At which strain along [110] under uniaxial stress does BaMnSb2 (I4/mmm) have a volume per atom of 30.94 Å³? We accept a deviation of 0.02 Å³. The calculations use PBE in VASP. The available settings are -1.5, -0.75, 0, +0.75 and +1.5 %. No other values can be used.

First we calculate at 0 %. This gives 30.72 Å³.

The current value is too low. Because stretching a crystal usually gives it more volume, the next setting is +1.5 %. This run gives 30.95 Å³. We are close enough to 30.94 Å³ now, so we stop. In total we made two runs.